At which pressure does the mean nearest-neighbour distance of Si3N4 (P6_3/m) come to 1.722 Å? The tolerance is 0.001 Å. Runs are done with non-SCC DFTB in DFTB+. The available settings are 0, 4, 8 and 16 GPa. No others can be run.

Starting point: 4 GPa. Result: 1.727 Å. The result is too high. From physics, pressure usually brings the atoms closer together. That points to 8 GPa as the next setting. 8 GPa gives 1.721 Å.

This is close enough. The search is complete after two runs. Exactly 1.722 Å corresponds to about 7.33 GPa, interpolated between runs.